At which biaxial strain in the (010) plane does the mean nearest-neighbour distance of Si5Ge2SnC4 (Cm) reach 2.029 Å, within 0.001 Å? I answer this question with calculations using SevenNet-l3i5 in SevenNet. Calculations are available only at the following settings: 0, +0.75, +1.5 and +2.25 %.

I started the search at 0 %, where the value comes out as 2.024 Å.

The value so far is too low. Since stretching a crystal usually moves its atoms apart, I move to +0.75 %, which gives 2.029 Å.

With this result inside the tolerance, no further runs are needed. The search took two runs.